**Searching crystals that contain silver for a crystal with the band gap I need**

Among 12 crystals that contain silver, I looked for one with a band gap of 1.170 eV (within 0.080 eV), calculating the candidates one after another with vdW-DF3-opt1 in Quantum ESPRESSO 7.5. The mean atomic mass, known beforehand for all candidates, is given in the table below.

| candidate | mean atomic mass (u) |
|---|---|
| LiAgB2S4 (I-4) | 33 |
| AlAgSe2 (P-4m2) | 73 |
| Ag3AsO4 (P-43n) | 58 |
| Cu2AgPSe4 (I-42m) | 73 |
| AgAu2PSe4 (I-42m) | 106 |
| LiAgB2Te4 (I-4) | 81 |
| Ag3SbO4 (P-43n) | 64 |
| LiAgB2Se4 (I-4) | 57 |
| CdCuAgSiSe4 (I-4) | 78 |
| AgGaS2 (P3m1) | 60 |
| Ag2AsPN4 (I-4) | 47 |
| AlAg7 (Fm-3m) | 98 |

Earlier results for crystals that contain silver show that those with a higher mean atomic mass mostly have a smaller band gap, which helps guide the choice of the next candidate. First up is AlAgSe2, with a result of 0.640 eV. The result is too low, so a crystal whose mean atomic mass is lower comes next. That is AgGaS2 (60 u), which gives 0.681 eV. The value falls short, so the next choice is Ag2AsPN4, whose mean atomic mass of 47 u is lower. Its result is 1.154 eV. This is the crystal we were looking for, so the search stops here.